# Tuning the minimum direct gap of BeCd3SeS3 (R3m) by shear strain between [1-100] and [11-20]

At which shear strain between [1-100] and [11-20] does the minimum direct gap of BeCd3SeS3 (R3m) come to 1.23 eV, within 0.01 eV? The question is addressed by calculations with LDA, carried out in GPAW. For the relaxation of the structures, which was done first, r2SCAN was used. Because the runs were restricted to 0, +1.5, +3 and +4.5 %, intermediate settings are not considered here.

Starting at +4.5 %, the calculation returns 1.20 eV.

Because the opening run at the extreme end of the range already produced a value below the target, the search could move in one direction only. At +1.5 % the result was 1.26 eV.

According to a linear estimate from the last two runs, the target lies at about +3.0 %. A run at the nearest available setting, +3 %, gives 1.23 eV.

The result is close enough to the target value of 1.23 eV, so the search ends after three runs.